Search over strain along [010] under uniaxial stress for a target band gap of MgSnO2 (Imma)

Goal: a band gap of 1.67 eV (tolerance 0.02 eV) for MgSnO2 (Imma), by adjusting the strain along [010] under uniaxial stress. Method: LAK in VASP. The geometries come from a prior relaxation with r2SCAN+D3(BJ). Only the settings -3.6, -2.4, -1.2 and 0 % are open to me for calculations.

Starting point: -1.2 %, result 1.80 eV.

With the value too high and only one run done, I chose -2.4 % as a probe. It gave 1.67 eV. The result lies within the tolerance of the target, so no further runs are needed.